# A target electron affinity among films that contain magnesium

I look for an electron affinity of 3.90 eV, within 0.06 eV, among 8 films that contain magnesium. The calculations are done with PBE+D3(BJ) in VASP, one crystal at a time. The crystal structures had been relaxed beforehand with a different method, PBE.

Here is the band gap of each candidate, as found in earlier calculations.

```
candidate	crystal structure	film	band gap (eV)
MgCdSe2(11-20)	P3m1	8.6 Å	2.1
BaMgAg2O4(001)	–	9 Å, Mg at the surface	0.6
MgO(110)	rock salt	16.5 Å	2.1
MgZnO2(11-20)	R-3m	7.6 Å	0.8
SrMgF4(010)	Cmc2_1	22.1 Å	6.3
MgZn2O3(11-20)	P3m1	6.5 Å	1.8
MgCdS2(11-20)	P3m1	4.1 Å	2.9
MgSiO3(001)	C2/m	11.1 Å	2.6
```

Earlier results tell me that, for films that contain magnesium, the electron affinity mostly goes down when the band gap goes up. This guides which candidate I try next.

1. The first candidate is MgO(110). It gives 2.56 eV.
2. Since the value lies below the target, I choose a crystal with a smaller band gap. This is BaMgAg2O4(001) (0.6 eV), which gives 4.54 eV.
3. A linear estimate from the last two runs gives a band gap of about 1.1 eV. The closest candidate still available is MgZnO2(11-20), at 0.8 eV, and it comes out at 3.88 eV.

This is near enough to 3.90 eV, and I take this crystal as the one sought.